### Candidates among crystals that contain tin for a set mean nearest-neighbour distance

vdW-DF-cx calculations in SIESTA 5.4.2 are run on 12 crystals that contain tin, one at a time, until one shows a mean nearest-neighbour distance of 2.68 Å within 0.04 Å.

Known values of mean atomic mass for all candidates:

| candidate | structure | mean atomic mass (u) |
|---|---|---|
| Ba2SnO4 | I4/mmm | 65 |
| ZnAg2SnS4 | I-42m | 66 |
| CuPd2Sn | Pmm2 | 99 |
| Sn2TeSe | R-3m | 111 |
| In4SnC2 | R3m | 86 |
| InAg9AuSn | Pm | 117 |
| SiGe2Sn | P-4m2 | 73 |
| GeSnO2 | P4/nmm | 56 |
| Hf2SiSnO8 | Pmm2 | 53 |
| VSnS4 | P2/m | 50 |
| GeSnSb4Te8 | C2/m | 121 |
| Mg7Sn | P-6m2 | 36 |

Earlier results for crystals that contain tin show that those with a higher mean atomic mass mostly have a larger mean nearest-neighbour distance. This guides the choice.

We begin with GeSnSb4Te8. Its mean nearest-neighbour distance comes out as 3.04 Å.

The last result is above the target, so CuPd2Sn follows, whose mean atomic mass of 99 u is lower. It yields 2.74 Å.

By a linear estimate, the target corresponds to a mean atomic mass of about 95 u. The next candidate is In4SnC2, nearest at 86 u, which gives 2.50 Å.

No untried candidate has a mean atomic mass between 86 u and 99 u, which is where the results and the search rule place the wanted crystal. The search therefore stops here. Of all results, the one for CuPd2Sn came closest, with 2.74 Å.